### A search among crystals of space group P6/mmm for a wanted value of density

Which of the 11 crystals of space group P6/mmm has a density within 0.30 g/cm³ of 8.84 g/cm³? I calculated the candidates in turn with PBE, using VASP 6.6.1.

Below, the candidates are listed with their mean atomic mass, known in advance.

```
candidate  mean atomic mass (u)
ScAl3N3                    24.0
Cu2Rh                      76.7
Zr2SiC2                    46.9
WSi4B                      51.2
Hf3Ta2F                   152.7
Ba2Mo                     123.5
ZrGa2Se2                   77.7
Cs2Mg                      96.7
FeB2                       25.8
Lu2Sc3N                    83.1
Hf4Cl                     149.9
```

The choice of the next candidate is guided by earlier results for crystals of space group P6/mmm, in which a higher mean atomic mass mostly coincided with a higher density. For the first candidate, Zr2SiC2, the density comes out as 4.68 g/cm³. The value is too low. Moving to a higher mean atomic mass, the next candidate was Ba2Mo, with 123.5 u, and it gave 6.43 g/cm³. Since the result is below the target, I chose a crystal with a higher mean atomic mass, namely Hf3Ta2F (152.7 u), which gave 10.89 g/cm³. A linear estimate from the last two results points to a mean atomic mass near 139.3 u. The closest remaining candidate is Hf4Cl, at 149.9 u, which gives 9.78 g/cm³. After four runs, the search has not found a suitable crystal. The results and the guiding rule place the wanted mean atomic mass between 123.5 u and 149.9 u, yet no candidate left to try lies in that interval. The nearest value came from Hf4Cl, with 9.78 g/cm³.